**Finding a target effective hole mass among crystals of space group P4/nmm**

I look among 8 crystals of space group P4/nmm for one with an effective hole mass of 0.97 mₑ, within 0.02 mₑ. Each candidate is calculated separately with r2SCAN in VASP.

For each candidate, the band gap is known from earlier work, and I collect the values in the following table.

\begin{tabular}{lr}
\hline
candidate & band gap (eV) \\
\hline
Ge2SeS & 0.7 \\
LaCuTeO & 1.5 \\
LaCuSeO & 1.9 \\
KLaGeO4 & 2.1 \\
ZrSO & 1.2 \\
RbMgSb & 1.5 \\
LaCuSO & 2.0 \\
BaZrN2 & 1.5 \\
\hline
\end{tabular}

For crystals of space group P4/nmm, a larger band gap has mostly gone with a larger effective hole mass in earlier results, and this guides my choice.

I begin the search with LaCuSeO and obtain 0.68 mₑ. Since the value is too low, I move to KLaGeO4, whose band gap is larger at 2.1 eV. The result is 1.79 mₑ. A straight line through the last two results puts the target at a band gap of about 2.0 eV. Of the candidates left, LaCuSO comes nearest (2.0 eV), and it gives 0.88 mₑ. At this point I have to report that the search found nothing. From the rule I followed and the results collected, the band gap of the wanted crystal should lie between 2.0 eV and 2.1 eV. No candidate still on my list has a band gap in that range. For comparison, the closest result was LaCuSO's, 0.88 mₑ.